Using MACE-MPA-0 in MACE, we look for the strain along [001] under uniaxial stress that gives CoNiPt2Si4 (Pm) a volume per atom of 13.46 Å³, within 0.01 Å³. For this question the available settings are -3, -2, -1 and 0 %, and the answer must be drawn from among them.

We begin at 0 % and obtain 13.56 Å³.
It helps here to recall that stretching a crystal usually gives it more volume. The value obtained so far is too high, so the next run uses −2 %, on the side this indicates, and yields 13.49 Å³.
By a linear estimate from the two latest runs the target lies at about −2.9 %, so the next run is made at −3 %, the nearest setting available. It gives 13.46 Å³.
The target of 13.46 Å³ is thus met within the tolerance, and the search ends.